For Mg2ZnO3 (P-3m1), we look for the biaxial strain in the (0001) plane at which the minimum direct gap comes to 5.500 eV within 0.020 eV. All runs use G0W0@PBE and are done in VASP. Structural relaxation was done in a separate step with LDA, ahead of these calculations. Runs can be done at -1.2, 0, +1.2 and +2.4 %, but not at any setting in between or beyond.

A first calculation at 0 % yields 5.642 eV. That is too high, and one run does not show which way to go, so a second run is made at −1.2 %. It gives 5.763 eV. From a straight line through the two latest results, the target should be reached at about +1.4 %. Running at +1.2 %, the nearest option, gives 5.498 eV. That is close enough to the target of 5.500 eV, so the search ends after three runs.